Our aim is a minimum direct gap of 1.035 eV for Ge2TeSe (R-3m), within 0.005 eV, by choosing the pressure. We find the right setting through B3LYP calculations done with VASP 6.6.1. The crystal structures used here had been relaxed beforehand with PBE. The settings open to us are limited to 0, 0.5, 1 and 1.5 GPa, so only these can be considered.

We start with 0 GPa and obtain 1.126 eV. Too high at the first, end-of-range setting. That leaves settings on one side only. The next, 0.5 GPa, gives 1.096 eV. A straight line through the last two runs reaches the target at about 1.52 GPa. The nearest setting available is 1.5 GPa, which gives 1.033 eV. This value is close enough to the target, so the search is finished.